So we have 11 crystals of space group Cmc2_1 to pick from. Target mean nearest-neighbour distance: 2.8617 Å, tolerance 0.0400 Å. Calculations are rev-vdW-DF2 in VASP, one crystal at a time. For each candidate we already know the mean atomic mass. Here it is:

| candidate | mean atomic mass (u) |
|---|---|
| In2Te5 | 123.95 |
| SnS | 75.38 |
| Sn2SbS2I3 | 100.50 |
| SnSe | 98.84 |
| MgGeO2 | 32.23 |
| GePbO2 | 77.96 |
| HCl | 18.23 |
| GeSnO2 | 55.83 |
| HI | 63.95 |
| ZnSnO2 | 54.02 |
| BrF3 | 34.22 |

For crystals of space group Cmc2_1, a higher mean atomic mass mostly goes with a larger mean nearest-neighbour distance. That is what earlier results show. So it guides our choice.

For Sn2SbS2I3, the mean nearest-neighbour distance is 2.7820 Å. That's our starting point. The value is too low, so we move to a higher mean atomic mass. We take In2Te5 (123.95 u) and get 2.8450 Å. That is within the tolerance of the target. So we have found it, after two runs.